The question is which thickness of a film with (110) faces brings the band gap of ZnSe (zinc blende) to 2.874 eV, within 0.010 eV. Calculations with HSE06@PBE in GPAW 26.7.0 answer it. The structures were relaxed beforehand with r2SCAN. Runs are possible only at 6, 8, 10 and 11.9 Å.

Starting at 11.9 Å yields 2.678 eV. The first setting lay at the edge of the range. The resulting value was too low. The search could only continue in one direction. It continued with 8 Å. The value there is 2.869 eV. This is within the tolerance. The search ends.